Our question: at what pressure does the shortest interatomic distance of ZrS2 (CdI2 type) reach 2.529 Å, within 0.006 Å? We answer it with PBE+D3(BJ) calculations in the unnamed code. Our choice is limited to -1, 0, 4.2, 15 and 30 GPa. Any other setting is outside what we can compute.

Run one, at -1 GPa, gives 2.564 Å. So far the value is too high. Since pressure usually brings the atoms closer together, the search moves to 4.2 GPa. That run gives 2.533 Å. That meets the tolerance. No further runs are needed.